# Tuning the c-axis Drude plasma energy of Y (hcp) through the pressure

Using PBE in VASP 6.6.1, we search for the pressure that gives Y (hcp) a c-axis Drude plasma energy of 5.840 eV, within 0.040 eV. At settings other than 0, 2, 4 and 8 GPa, no runs could be done.

A first run at 4 GPa results in 5.422 eV. Because the value is too low and one run gives no direction, a second calculation is done at 0 GPa. The result is 4.993 eV. A linear estimate based on the last two runs points to about 7.9 GPa. We therefore run at 8 GPa, the closest available setting, and obtain 5.835 eV. The result lies close enough to 5.840 eV to count as a match, and the search stopped here.